**Finding the share of Ga replaced by Al that gives Ga3InO6 (Cm) a target lattice parameter c**

The aim here is to find the share of Ga replaced by Al at which Ga3InO6 (Cm) has a lattice parameter c of 5.843 Å, within 0.003 Å, using MACE-MPA-0+D3(BJ) calculations in MACE. No intermediate settings are available, as runs are limited to 0, 16.7, 66.7, 83.3 and 100 %.

At 66.7 %, the initial run yields 5.864 Å. Too high. A single run cannot indicate the direction of change, so we try 83.3 % next, which gives 5.851 Å. A linear estimate from the last two results puts the target at roughly 94 %, so the next run is at 100 %. It gives 5.843 Å. As this falls within the tolerance, the search is complete after three runs.

The following table records each of the runs in turn, from first to last.

```
share replaced (%)	c (Å)
66.7	5.864
83.3	5.851
100	5.843
```